**Biaxial strain in the (100) plane as a control on the strain normal to the plane of Ge5SnN8 (Pm)**

At which biaxial strain in the (100) plane would the strain normal to the plane of Ge5SnN8 (Pm) come to -0.92 %, within 0.09 %? We answered this with r2SCAN runs in the unnamed plane-wave code. The available runs covered -1, -0.5, +0.5 and +1 % and no other settings.

We started at -0.5 %, which gave 0.43 %. The result so far was too high. It is known that a crystal that is stretched in a plane usually gets thinner across it, so +0.5 % was chosen next and gave -0.43 %. Following a straight line through the previous two runs to about +1.07 %, we ran at the nearest setting, +1 %, and obtained -0.87 %. That result lay close enough to the target of -0.92 %, so no further runs were made.